## Searching among crystals that contain antimony for a given effective electron mass

This section searches 12 crystals that contain antimony for a crystal with an effective electron mass of 0.11 mₑ, to within 0.01 mₑ. Each candidate in turn is calculated in Quantum ESPRESSO with PBEsol. Each candidate has a minimum direct gap known from earlier calculations. These values appear in the following table.

| candidate | structure | minimum direct gap (eV) |
|---|---|---|
| Al4SbAs3 | R3m | 0.7 |
| Al3GaSb4 | I-42m | 1.0 |
| AlGa2Sb3 | Imm2 | 0.4 |
| InAlSb2 | F-43m | 0.5 |
| Ga7SbAs2P4 | Cm | 0.7 |
| Li2TaSbO6 | R-3 | 3.4 |
| ScSbO4 | Cmmm | 1.6 |
| K4CdSb2 | R-3m | 0.9 |
| K3Sb | P6_3/mmc | 0.5 |
| CdSb2 | Pna2_1 | 0.6 |
| CaTaSbO6 | F-43m | 3.2 |
| MgSiSbAs | I2_12_12_1 | 0.6 |

In the search that follows, one guide is the trend seen earlier for crystals that contain antimony: where the minimum direct gap is larger, the effective electron mass is mostly larger as well. For InAlSb2, the first candidate, the calculation gives 0.04 mₑ. Since the value falls short of the target, the search moves to K4CdSb2, whose minimum direct gap of 0.9 eV is larger. Its result is 0.22 mₑ. Being too high, the value points to a smaller minimum direct gap. Accordingly, CdSb2 (0.6 eV) is calculated next, giving 0.11 mₑ. With this result inside the tolerance, the search among the crystals stops here.